## Adjusting pressure to obtain a given volume per atom for SrSnO3 (Imma)

Aim: the pressure that brings the volume per atom of SrSnO3 (Imma) to 13.14 Å³, within 0.03 Å³. Method: r2SCAN in VASP 6.6.1. I can run the calculations only at the following settings: 0, 2.5, 5, 7.5 and 10 GPa.

Run 1 is at 0 GPa. It gives 13.33 Å³. The last run left the value too high. Given that pressure lowers the volume per atom, the next setting should be 5 GPa. With it I get 12.96 Å³. Drawing a straight line through the last two runs puts the target at roughly 2.6 GPa. I take 2.5 GPa, the nearest available, and get 13.14 Å³. With this the target is met, and I close the search after three runs.